For 13 crystals of space group R3m that contain bismuth, the shear modulus is calculated successively with PET-MAD-S 1.6 in UPET until one is found with a value of 30.4 GPa, within 1.0 GPa. For each candidate the formation energy is known from prior calculations, as set out below.

| candidate | formation energy (eV/atom) |
|---|---|
| Ge2BiSb3Te8 | 0.03 |
| Bi7As | 0.01 |
| NaBiSeS | -0.88 |
| SrHfBiSb | -0.81 |
| BaSrHf2Pt4Bi4 | -0.85 |
| TlBiTeSe | -0.45 |
| V6BiSb3 | -0.12 |
| NaBiTeSe | -0.75 |
| GaInBiAs | -0.21 |
| SrZrPt2Bi2 | -0.89 |
| ZnSiBi2 | 0.21 |
| HgSnBi2 | 0.12 |
| Y2PdPtBi2 | -1.13 |

For crystals of space group R3m that contain bismuth, the shear modulus has been found in most cases to decrease as the formation energy increases, which informs the selection of the next candidate.

The initial candidate, ZnSiBi2, gives a value of 19.7 GPa. As the result is too low, GaInBiAs is chosen next, its formation energy of -0.21 eV/atom being lower. It produces 25.9 GPa. A linear estimate from the last two results puts the target near a formation energy of -0.51 eV/atom. Of the candidates still available, TlBiTeSe, at -0.45 eV/atom, is closest, and its calculation yields 15.8 GPa. The calculation for TlBiTeSe departs from the target rather than approaching it. This indicates that other factors besides the formation energy play a part. The search goes on. Since the value falls short of the target, the search turns to a crystal with a lower formation energy, namely Y2PdPtBi2 (-1.13 eV/atom). The result is 37.2 GPa. Joining the last two results by a straight line indicates a formation energy of roughly -0.91 eV/atom for the target. The nearest remaining candidate is SrZrPt2Bi2 (-0.89 eV/atom), which gives 31.2 GPa. With 31.2 GPa, SrZrPt2Bi2 satisfies the target of 30.4 GPa, after five runs.